# Searching crystals that contain zinc for a given formation energy

Which of these 11 crystals that contain zinc reaches a formation energy of -2.056 eV/atom, to within 0.070 eV/atom? Candidates were calculated one by one, PBE in VASP. Each candidate already has a calculated mean nearest-neighbour distance from earlier work. These are the values:

| candidate | structure | mean nearest-neighbour distance (Å) |
|---|---|---|
| Zn2Cd2TeSe3 | Pmm2 | 2.5702 |
| MgZn3Cd2O6 | R3 | 2.0253 |
| MgZnCd2Te4 | Cm | 2.7621 |
| LiNbZnO4 | P4_322 | 1.9339 |
| MgZnSnO4 | Imma | 2.0310 |
| MgZn2CdSe2S2 | Cmm2 | 2.4491 |
| HfZn2SnO6 | R3 | 2.0166 |
| Mg2ZnGeO4 | P2/m | 2.1584 |
| MgZnSn2O4 | Pmmm | 2.1747 |
| MnZnTeSe | P3m1 | 2.7616 |
| CaZn4Pd | Cmmm | 2.7126 |

For crystals that contain zinc, previous results show a trend: larger mean nearest-neighbour distance, mostly higher formation energy. The choice of candidates follows it.

Starting with LiNbZnO4, the formation energy comes out as -2.217 eV/atom. Below target, so the next candidate has a larger mean nearest-neighbour distance: HfZn2SnO6 at 2.0166 Å. It gives -2.080 eV/atom. That is close enough to -2.056 eV/atom to be within the tolerance, so this crystal is the one sought.